Target for this search: a formation energy of -1.1182 eV/atom, within 0.0400 eV/atom, among 8 crystals that contain tungsten. Candidates are calculated in turn with PBEsol in VASP 6.6.1.

Earlier calculations already provide volume per atom for all candidates, summarised in this table.

```json
[
  {"candidate": "TaNbCo9W (R3m)", "volume per atom (Å³)": 11.38},
  {"candidate": "TiTa2W2C5 (I4/mmm)", "volume per atom (Å³)": 10.46},
  {"candidate": "Pt2WTe6 (C2/m)", "volume per atom (Å³)": 25.01},
  {"candidate": "WMoC (P3m1)", "volume per atom (Å³)": 12.32},
  {"candidate": "W2SeS6O3 (Cmmm)", "volume per atom (Å³)": 21.18},
  {"candidate": "VWO4 (P2_1)", "volume per atom (Å³)": 10.34},
  {"candidate": "Ni4WMo3Se16 (C2)", "volume per atom (Å³)": 18.38},
  {"candidate": "WGe (Pmma)", "volume per atom (Å³)": 14.93}
]
```

In earlier results for crystals that contain tungsten, volume per atom and formation energy mostly rise together: a larger volume per atom goes with a higher formation energy. This guides the choice.

For the first candidate, WMoC, the formation energy comes out at -0.0838 eV/atom. Since the result is above the target, VWO4 is chosen next for its smaller volume per atom of 10.34 Å³. Its result is -2.2563 eV/atom. From the last two results, a straight line points to a volume per atom of about 11.38 Å³. Closest to that is TaNbCo9W, with 11.38 Å³, which gives -0.2165 eV/atom. Next, TiTa2W2C5 is chosen, since its volume per atom of 10.46 Å³ lies nearest to the 10.92 Å³ given by a straight line through the last two results. It gives -0.4252 eV/atom. Closest so far is TiTa2W2C5, at -0.4252 eV/atom. Based on the results and the search rule, the wanted volume per atom lies between 10.34 Å³ and 10.46 Å³, but none of the candidates still untried falls there. The search is therefore closed without a match.